## A target maximum gap near the Fermi level among point defects in crystals that contain aluminium

This search asks which of 13 point defects in crystals that contain aluminium reaches a maximum gap near the Fermi level of 1.8 eV, within 0.1 eV. We use r2SCAN+D3(BJ) in the unnamed plane-wave code and calculate one candidate at a time. For each candidate, the distance to the site's neighbours is known from previous calculations. These values are collected here.

\begin{tabular}{lrrr}
\hline
candidate & crystal structure & defect & mean distance to neighbours (Å) \\
\hline
AlGaO3 & R-3 & 7.14\% Zn & 2.0242 \\
AlS & P6\_3mc & Sb-doped, cell of 48 atoms & 2.5719 \\
ScAlIn2O6 & P-6m2 & N-doped, cell of 30 atoms & 1.9712 \\
ScAlGa2In2N6 & Cm & O-doped, cell of 36 atoms & 2.1378 \\
Al2In2Sb3As & Pm & P-doped, cell of 32 atoms & 2.5200 \\
Al2PBrCl2 & P2/m & Zr-doped, cell of 24 atoms & 2.5627 \\
Al3B2AsP4 & R3m & O-doped, cell of 40 atoms & 2.2629 \\
Y3Al2GaIn2N8 & Cm & Ti-doped, cell of 32 atoms & 2.1738 \\
AlN & wurtzite & Sb-doped, cell of 72 atoms & 2.2273 \\
MgAl2O4 & Cmcm & Se-doped, cell of 70 atoms & 2.2563 \\
Al4Bi2O9 & Pbam & S-doped, cell of 30 atoms & 2.3034 \\
Al5As2P3 & I-4m2 & Si-doped, cell of 50 atoms & 2.3618 \\
Al8Se5S3 & P3m1 & Zn-doped, cell of 48 atoms & 2.4398 \\
\hline
\end{tabular}

Earlier results for point defects in crystals that contain aluminium show that those with a larger distance to the site's neighbours mostly have a smaller maximum gap near the Fermi level. We used this to guide our choice of candidates.

We begin the search with AlGaO3 with 7.14% Zn and obtain a maximum gap near the Fermi level of 4.5 eV.

We need to bring the value down, so the next crystal should have a larger distance to the site's neighbours. We pick Si-doped Al5As2P3 (2.3618 Å) and get 1.8 eV.

This crystal fulfils the target of 1.8 eV. It is the one we were looking for, found after two runs.